# Adjustment of the share of Cu replaced by Ag for a chosen density of Y2ScCu3O6 (C2/m)

To find the share of Cu replaced by Ag that gives Y2ScCu3O6 (C2/m) a density of 4.8 g/cm³ within 0.1 g/cm³, I ran a series of r2SCAN calculations with the unnamed code. I could run the calculations only at the following settings: 0, 33.3, 66.7 and 100 %.

I began at 100 %, which gave 5.7 g/cm³.

Since the first result, taken at the outermost setting, was too high, only one direction was left to explore. The next run used 33.3 % and returned 5.2 g/cm³.

Since the value moved toward the target but fell short, I went further, to 0 %, and obtained 4.9 g/cm³.

Since this value lies within the tolerance, no further runs were needed, and the search took three runs in total.